Search among 16 crystals of three elements for a formation energy of −2.188 eV/atom within 0.090 eV/atom, calculating one candidate at a time with WC in SIESTA 5.4.2.

The table gives the volume per atom of each candidate, taken from earlier calculations.

| candidate | structure | volume per atom (Å³) |
|---|---|---|
| ZrNb7N8 | P2/m | 10.81 |
| ScInN2 | C2/c | 12.08 |
| BaHg2As2 | I4/mmm | 24.99 |
| Pb3TeSe2 | Immm | 30.68 |
| ZrHfC2 | C2/m | 12.57 |
| MgCdS2 | R3m | 24.11 |
| BaTiO3 | cubic perovskite | 12.62 |
| TiNbN2 | Imma | 10.06 |
| AlGa7Au4 | Amm2 | 19.04 |
| NiMoGe4 | R-3m | 16.58 |
| MgZn2O3 | I-4m2 | 11.91 |
| Hf2TiN3 | P-3m1 | 10.80 |
| NaInSi | P4/nmm | 24.56 |
| SiGe3O8 | C2/m | 9.21 |
| ScZn3C2 | P6/mmm | 12.09 |
| CoAuSn8 | C222 | 23.65 |

The choice is guided by earlier results for crystals of three elements: where the volume per atom is larger, the formation energy is mostly higher.

1. Run 1 is MgZn2O3, with formation energy at −1.935 eV/atom.
2. This is too high, so a crystal with a smaller volume per atom is taken next: Hf2TiN3, whose volume per atom is 10.80 Å³. It gives −2.162 eV/atom.

This is the crystal sought, found after two runs.